The task is to pick, from 12 crystals of space group I4_1/a, one with an effective hole mass of 1.480 mₑ, allowing 0.060 mₑ either way. The effective hole mass of each candidate is calculated with r2SCAN in the unnamed code, one at a time.

For each candidate, the minimum direct gap is known from previous calculations. These values are collected here.

```json
[
  {"candidate": "LuNbO4", "minimum direct gap (eV)": 4.298},
  {"candidate": "Li4HN", "minimum direct gap (eV)": 2.852},
  {"candidate": "CaWS4", "minimum direct gap (eV)": 1.201},
  {"candidate": "BaWS4", "minimum direct gap (eV)": 1.848},
  {"candidate": "NbBiO4", "minimum direct gap (eV)": 3.461},
  {"candidate": "LaNbSe4", "minimum direct gap (eV)": 1.067},
  {"candidate": "ScNbO4", "minimum direct gap (eV)": 4.092},
  {"candidate": "LaNbS4", "minimum direct gap (eV)": 1.583},
  {"candidate": "SrWS4", "minimum direct gap (eV)": 1.505},
  {"candidate": "ZnMoO4", "minimum direct gap (eV)": 2.283},
  {"candidate": "HfGeS4", "minimum direct gap (eV)": 0.857},
  {"candidate": "AgTcO4", "minimum direct gap (eV)": 1.909}
]
```

To choose among the candidates, we relied on a trend seen in earlier results for crystals of space group I4_1/a: a larger minimum direct gap mostly goes with a larger effective hole mass.

The first candidate is CaWS4, and its effective hole mass comes out as 1.315 mₑ.

That is too low. The next candidate should have a larger minimum direct gap, so we choose SrWS4, with 1.505 eV, and obtain 1.472 mₑ.

That matches the target of 1.480 mₑ, and so this crystal is the one sought. The search took two runs in total.